**Finding the biaxial strain in the (0001) plane that gives MoTe2 (P6_3/mmc) the right strain normal to the plane**

At what biaxial strain in the (0001) plane does MoTe2 (P6_3/mmc) arrive at a strain normal to the plane of 0.539 %, give or take 0.080 %? The search below answers this with rev-vdW-DF2 calculations in VASP. Because runs can only be performed at -1.5, -0.75, +0.75 and +1.5 %, the question comes down to choosing among these settings.

The search begins at +1.5 %, where the result is -0.796 %.

It is known that a crystal that is stretched in a plane usually gets thinner across it. Since the value found so far is too low, the search shifts accordingly to -0.75 %, where the result is 0.383 %.

Since the last step was on course but too small, the next run is placed further along, at -1.5 %, and yields 0.788 %.

Settings -1.5 % and -0.75 % sit next to each other in the available range, and the target of 0.539 % falls between their results. Neither is close enough to count, however. The best that can be offered is -0.75 %, which gives 0.383 %, together with a linear estimate of about -1.04 % for where the target would be reached.

The table below lists every run described above, in the order in which it was carried out.

| strain (%) | normal strain (%) |
|---|---|
| 1.5 | -0.796 |
| -0.75 | 0.383 |
| -1.5 | 0.788 |